# Screening crystals with the zinc-blende structure by density

The question is which of 9 crystals with the zinc-blende structure comes within 0.200 g/cm³ of a density of 5.702 g/cm³. Calculations with PBE0 in the unnamed plane-wave code check one candidate at a time.

The mean atomic mass of each candidate, known beforehand, appears below.

```
candidate  mean atomic mass (u)
ZnSe                         72
NaH                          12
CdSe                         96
GaGe                         71
KCl                          37
PbSe                        143
MgTe                         76
KI                           83
CdTe                        120
```

Earlier results for crystals with the zinc-blende structure show a trend: the mean atomic masses and densities mostly rise together. This trend steers the choice of the next candidate.

The first candidate is GaGe, with a density of 5.040 g/cm³. Since the value is too low, we choose KI, whose mean atomic mass is higher at 83 u. Its result is 2.210 g/cm³. Against the rule of thumb, KI lands further from the target. The mean atomic mass is clearly not the only factor. Since the value is too low, we choose CdTe, whose mean atomic mass is higher at 120 u. Its result is 5.648 g/cm³. This crystal meets the target of 5.702 g/cm³. The search ends after three runs.